## Searching over the pressure for a chosen lattice parameter a of Ti3Co3Si2Ge (P-62m)

Which pressure brings the lattice parameter a of Ti3Co3Si2Ge (P-62m) to 5.9749 Å, give or take 0.0060 Å? The calculations below, done with PBE in Quantum ESPRESSO 7.5, settle it. Runs were only possible at 0, 3, 6 and 12 GPa, so the answer is limited to those points.

The first run, at 12 GPa, gives 5.9221 Å. Here the physics helps: pressure usually shortens the lattice parameters. With the current value too low, the search moves to 3 GPa, giving 6.0091 Å. From a linear estimate through the last two runs, the target should be near 6.5 GPa. The closest available setting, 6 GPa, gives 5.9781 Å. That is within tolerance of the target, so the search stops here.